Screening crystals that contain silver by minimum optical phonon frequency

Using PBEsol in the unnamed code, we search 15 crystals that contain silver for one with a minimum optical phonon frequency of 116.30 cm⁻¹, allowing a deviation of 3.00 cm⁻¹. Candidates are calculated one at a time.

Earlier calculations give the bulk modulus for every candidate, as shown in the following table.

| candidate | structure | bulk modulus (GPa) |
|---|---|---|
| Al2Cu3Ag | P3m1 | 126.8 |
| AgRu3 | P4/mmm | 248.3 |
| Ti2CuAg | P3m1 | 117.9 |
| AlAgTe2 | P3m1 | 57.6 |
| Al3Co2Ag | P4/mmm | 150.8 |
| Cu2AgAsSe4 | I-42m | 67.3 |
| AgRu2W | Heusler | 277.2 |
| LiAg7 | Fm-3m | 102.3 |
| TiCu4Ag | F-43m | 158.0 |
| TiGaAgRu | I-4m2 | 176.9 |
| Sc5NiAg4 | P4/mmm | 95.7 |
| Al5Ag | P2/m | 88.3 |
| CuAgRhIr | P3m1 | 214.9 |
| GaAgTe2 | I-42d | 49.1 |
| SrNiAgAs2 | I-4m2 | 80.7 |

Earlier results for crystals that contain silver show that those with a higher bulk modulus mostly have a higher minimum optical phonon frequency. We use this to guide the choice of the next candidate.

First, we calculate Sc5NiAg4. The result is 48.01 cm⁻¹. Too low. The next choice is AgRu3, with a higher bulk modulus of 248.3 GPa, and it yields 112.71 cm⁻¹. From a linear estimate, a bulk modulus of about 256.8 GPa should hit the target. Of the remaining crystals, AgRu2W is closest at 277.2 GPa, and its result is 117.97 cm⁻¹. The search ends here, as this crystal matches what we were looking for.